The task: find the biaxial strain in the (001) plane at which Cu3SbS4 (I-42m) has a mean nearest-neighbour distance of 2.3159 Å, within 0.0006 Å. We calculate with r2SCAN in VASP. Runs are available at -0.75, 0, +0.75 and +1.5 % and at no other setting, so the answer must be one of these.

The first run, at 0 %, gives 2.3071 Å.

The last value is too low, and stretching a crystal usually moves its atoms apart. So we step to +1.5 %, where the calculation returns 2.3155 Å. The result matches 2.3159 Å within the tolerance, which ends the search.